The task is to find, among 13 films with (11-20) faces, a crystal with a surface energy of 1.480 J/m². The tolerance is 0.050 J/m². The calculations use r2SCAN in VASP 6.6.1, one candidate at a time.

For each candidate, earlier calculations provide the mean nearest-neighbour distance. The table collects these values.

```
candidate         crystal structure   film  mean nearest-neighbour distance (Å)
ZnHgSe2(11-20)                 P3m1  4.1 Å                               2.4294
Al4PN3(11-20)                  P3m1  4.9 Å                               1.8875
Si3C(11-20)                    P3m1  5.1 Å                               1.9414
AlBPN(11-20)                   P3m1  4.7 Å                               1.6826
CdHgTeS(11-20)                  R3m  8.9 Å                               2.5879
CaSiGe(11-20)                   R3m  7.8 Å                               2.5833
InBP2(11-20)                   P3m1  7.2 Å                               2.0887
ScGaN2(11-20)                  P3m1  8.4 Å                               1.9489
In5Sb3As2(11-20)                R3m  4.5 Å                               2.6949
GaAlP2(11-20)                  P3m1  5.8 Å                               2.3241
MgCdS2(11-20)                  R-3m  7.6 Å                               2.4834
AlTlAsP(11-20)                 P3m1  6.2 Å                               2.4403
Zn4HgTe5(11-20)                 R3m  6.5 Å                               2.6216
```

Within films with (11-20) faces, crystals with a larger mean nearest-neighbour distance mostly show a lower surface energy. This comes from earlier results. It guides which candidate we try.

1. We start with CaSiGe(11-20). The calculation gives 1.038 J/m².
2. This result is too low. A crystal with a smaller mean nearest-neighbour distance is tried next. That is GaAlP2(11-20), with a mean nearest-neighbour distance of 2.3241 Å. It gives 0.946 J/m².
3. GaAlP2(11-20) did not bring the value closer to the target. The rule of thumb fails in this case. So the mean nearest-neighbour distance does not settle everything. We go on with the search. Since the result is too low, the next candidate has a smaller mean nearest-neighbour distance. It is ScGaN2(11-20), whose mean nearest-neighbour distance is 1.9489 Å. The calculation gives 1.480 J/m².

The value meets the target of 1.480 J/m². The search ends with this crystal.